Si3GeSnC3 (Cm): the strain along [100] under uniaxial stress for a given volume per atom

This search looks for the strain along [100] under uniaxial stress that gives Si3GeSnC3 (Cm) a volume per atom of 13.91 Å³ ± 0.01 Å³. The runs are made with PBEsol in GPAW 26.7.0. Results can be obtained at 0, +1, +2 and +3 % only.

The first run, at 0 %, gives 13.83 Å³. So far the value is too low. It is known that stretching a crystal usually gives it more volume. This points to +1 % as the next setting. The result is 13.91 Å³. At +1 %, the value of 13.91 Å³ meets the target of 13.91 Å³.